**Adjusting the volume per atom of SiSn (Pmma) by varying the biaxial strain in the (001) plane**

Here the aim is to adjust the biaxial strain in the (001) plane until the volume per atom of SiSn (Pmma) comes within 0.05 Å³ of 27.60 Å³. Each run is a calculation with OFR2 in VASP 6.6.1. The calculations can be carried out only at the following settings: 0, +1.2, +2.4 and +3.6 %.

A first calculation is made at +2.4 %. The result is 27.32 Å³. The value so far is too low. We know that stretching a crystal usually gives it more volume, so the next setting to try is +3.6 %. It gives 27.59 Å³. The result meets the target of 27.60 Å³ within the tolerance, and no further runs are needed.